# Density of Si3Ge (P-4m2) as a function of pressure

A target density of 3.39 g/cm³, with a tolerance of 0.01 g/cm³, is set for Si3Ge (P-4m2). The required pressure is located by calculations with revTPSS in VASP. Calculations can be carried out at 0, 1.5, 3 and 6 GPa and at no other settings.

A first run is made at 0 GPa and gives 3.20 g/cm³. The value obtained so far is too low. Since pressure raises the density, 1.5 GPa was run next, and 3.25 g/cm³ was obtained. A linear estimate from the last two runs places the target at about 5.7 GPa. The run is made at 6 GPa, the nearest available setting, and gives 3.39 g/cm³. With this, 3.39 g/cm³ is reached within the tolerance, and no further setting is tried.